## Matching a desired minimum direct gap within crystals that contain phosphorus

The aim is to identify, from 12 crystals that contain phosphorus, a crystal whose minimum direct gap equals 2.208 eV with a tolerance of 0.070 eV. Candidates are calculated one after another with G0W0@r2SCAN in VASP. Structural relaxation was carried out beforehand at the r2SCAN level.

For each candidate, the mean atomic mass is available in advance and is shown below.

```
candidate,structure,mean atomic mass (u)
AlIn2AsP2,Cm,66
Cs2Mg2SbP,P4mm,78
GaIn4As2P3,Imm2,77
PNO,Cc,20
Al6SbAsP4,C222,40
Ga5SbAsP3,R3m,64
Rb2Mg2SbP,P4mm,62
Ga6SbAsP4,C222,62
Al3As2P,I-4m2,44
B7Sb2As2P3,R3m,40
In3As2P,I-4m2,88
Ga2AsP,Cm,61
```

Earlier results for crystals that contain phosphorus indicate that those with a higher mean atomic mass mostly have a smaller minimum direct gap, and this trend guides the choice of candidates.

The first candidate, PNO, gives a minimum direct gap of 8.367 eV.

The result is above the target, so Cs2Mg2SbP, with a higher mean atomic mass of 78 u, is calculated next and gives 2.053 eV.

A linear estimate based on the two latest results gives a mean atomic mass of about 77 u. The closest remaining crystal, GaIn4As2P3 (77 u), yields 0.971 eV.

The calculation for GaIn4As2P3 runs against the rule of thumb, moving away from the target, so the mean atomic mass cannot be the only guide. We continue with the remaining candidates. Since the result lies below the target, the next candidate should have a lower mean atomic mass. The choice is AlIn2AsP2 (66 u), giving 1.780 eV.

A straight line through the last two results places the target at a mean atomic mass of about 60 u. Of the remaining candidates, Ga2AsP (61 u) comes closest and gives 2.164 eV.

This crystal thus satisfies the target, and the search ends after five runs in total.